The question is at which biaxial strain in the (010) plane the density of ZrTiPb2O6 (Pmm2) reaches 8.030 g/cm³, within 0.010 g/cm³. We answer it with LDA calculations in CP2K. Each run must use one of the settings 0, +0.75, +1.5 and +2.25 %. Other settings are not available.

We start at 0 % and obtain 8.188 g/cm³.
Known from physics: stretching a crystal usually lowers its density. With the current value too high, the search moves to +1.5 % and obtains 8.030 g/cm³.
This lies within the tolerance around the target of 8.030 g/cm³, so the search ends after two runs.